The question is which of 13 crystals of four elements has an effective hole mass of 0.61 mₑ, within 0.05 mₑ. Candidates were calculated one after another with PBE using CP2K 2026.2. The crystal structures had previously been relaxed with PBE+D3(BJ).

Earlier calculations have provided the band gap for each candidate. These values are given below.

```
candidate          band gap (eV)
W3MoTe2Se6 (Pmm2)           0.76
ZrHf3Se4S4 (Pm)             0.40
ZrHf2SeS5 (Cm)              0.72
TiSb2H2O6 (P-3m1)           2.26
W3MoTe2Se6 (Pm)             0.79
ZrHf3Se4S4 (P3m1)           0.52
W2MoTeS5 (Cm)               0.84
Mo2TeSeS2 (Pm)              0.56
Nb2BiSbCl16 (C2)            1.56
ZrPtSe2S2 (Pm)              0.34
W3MoSeS7 (P3m1)             0.69
W2Mo2Te3S5 (Cm)             1.03
W2MoSe2S4 (Cm)              0.89
```

Earlier results for crystals of four elements show that those with a larger band gap mostly have a larger effective hole mass. This relation was used to guide the choice of candidates.

1. The first candidate is W2MoSe2S4, whose effective hole mass was calculated as 0.71 mₑ.
2. This result is too high, so a candidate with a smaller band gap was taken next: W3MoTe2Se6 (Pm), with a band gap of 0.79 eV. It gave 0.95 mₑ.
3. Against the rule of thumb, W3MoTe2Se6 (Pm) led away from the target. The band gap is thus not the sole factor, and further candidates were considered. A crystal with a smaller band gap was needed after this high value, and ZrHf3Se4S4 (Pm), at 0.40 eV, was calculated, giving 0.73 mₑ.
4. As the value exceeded the target, ZrPtSe2S2, whose band gap is smaller at 0.34 eV, was calculated next and gave 0.65 mₑ.

With this, the sought crystal was found after four runs in total.